Selecting one of the crystals of space group P-4m2 by its elastic constant C13

Our task is to find, among 10 crystals of space group P-4m2, a crystal whose elastic constant C13 equals 84 GPa within 2 GPa. Calculations with vdW-DF-cx in SIESTA are carried out for one candidate at a time. For each candidate, the volume per atom has already been calculated. The table gives these values.

```
candidate	volume per atom (Å³)
AlTlSb2	33.6
Al3CuP2Se2	21.5
In2SbP	30.7
Cu2AsF	15.0
GeSnPb2	35.9
Al3CuP2Te2	24.2
AgGaS2	21.5
HfSiC2	13.1
GaAgTe2	30.7
Si3Ge	21.3
```

Earlier results for crystals of space group P-4m2 show that those with a larger volume per atom mostly have a lower elastic constant C13. This guides the choice of the next candidate.

For AlTlSb2, the first candidate, the elastic constant C13 is found to be 33 GPa. The value lies below the target, which points to a crystal with a smaller volume per atom. For Si3Ge, with 21.3 Å³, the result is 54 GPa. Too low a value calls for a smaller volume per atom. The next candidate is HfSiC2, at 13.1 Å³, and it yields 132 GPa. As the result is too high, we proceed to Cu2AsF, whose volume per atom of 15.0 Å³ is larger. The calculation gives 83 GPa. The result matches the target of 84 GPa within the tolerance, so this is the crystal we were looking for.